We have 11 crystals that contain cadmium. We want one with a lattice thermal conductivity at 300 K of 1.8 W/(m K), give or take 0.3 W/(m K). Each candidate is calculated separately with PET-OMat-S in UPET 0.3.1.

For each candidate, the mean atomic mass is already known. Here it is:

<table>
<tr><th>candidate</th><th>structure</th><th>mean atomic mass (u)</th></tr>
<tr><td>Cd3TeSeS</td><td>Imm2</td><td>96.0</td></tr>
<tr><td>CdAl2O4</td><td>spinel</td><td>32.9</td></tr>
<tr><td>Cd4SeS3</td><td>P-43m</td><td>78.1</td></tr>
<tr><td>Cd4TeSe3</td><td>P-43m</td><td>101.8</td></tr>
<tr><td>Cd3HgTe4</td><td>P-43m</td><td>131.0</td></tr>
<tr><td>ZnCd2Te2Se</td><td>I-4m2</td><td>104.1</td></tr>
<tr><td>MgZnCd2Se4</td><td>Amm2</td><td>78.8</td></tr>
<tr><td>Zn2CdTe3</td><td>I-4m2</td><td>104.3</td></tr>
<tr><td>BeCd5Te4Se2</td><td>P3m1</td><td>103.3</td></tr>
<tr><td>Cd3Se2S</td><td>P3m1</td><td>87.9</td></tr>
<tr><td>CdHg2S3</td><td>Imm2</td><td>101.6</td></tr>
</table>

We can lean on earlier results for crystals that contain cadmium. In those, the lattice thermal conductivity at 300 K is mostly lower where the mean atomic mass is higher. So we pick candidates with that in mind.

Take Cd4SeS3 first. It gives 11.0 W/(m K). The result is too high, so the next mean atomic mass should be higher. Cd3HgTe4 has 131.0 u. It gives 1.9 W/(m K). That result falls inside the tolerance. The search ends here with this crystal, after two runs.